For GeO2 (P3_121), a lattice parameter a of 6.2149 Å is targeted, with a tolerance of 0.0500 Å. The share of O replaced by Se is varied, and each setting is calculated with r2SCAN in the unnamed plane-wave code. Each calculation must use one of the settings 0, 66.7, 83.3 and 100 %. Settings outside this list are not available.

Starting at 66.7 %, the calculation returns 5.9832 Å. This value is too low. A single run does not show which way to go, so a second run is made at 0 %. It gives 4.9882 Å. A straight line through the last two runs reaches the target at about 82 %. The nearest available setting is 83.3 %, which gives 6.0659 Å. Drawing a straight line through the last two points places the target near 95 %. At 100 %, the nearest setting, the result is 6.1872 Å. The result meets the target of 6.2149 Å within the tolerance. No further run is needed, and the search ends after four runs.

All runs are collected in the following table. They appear in the order in which they were carried out.

| share replaced (%) | a (Å) |
|---|---|
| 66.7 | 5.9832 |
| 0 | 4.9882 |
| 83.3 | 6.0659 |
| 100 | 6.1872 |